Calculations with PBE in SIESTA are carried out at several values of the biaxial strain in the (100) plane until the volume per atom of CuAuSn8 (C222) lies within 0.1 Å³ of 24.8 Å³. Calculations are available at the following settings only: -3.6, -2.4, -1.2 and 0 %.

The search begins at 0 %, which gives 25.8 Å³. It is known that stretching a crystal usually gives it more volume. With the current value too high, the appropriate next setting is therefore -1.2 %, giving 25.4 Å³. The last step went the right way but not far enough, so the next run is at -2.4 %, further on. It gives 25.1 Å³. A straight line through the last two runs reaches the target at about -3.6 %. The nearest available setting, -3.6 %, gives 24.8 Å³. This falls within the tolerance of the target, so the search ends.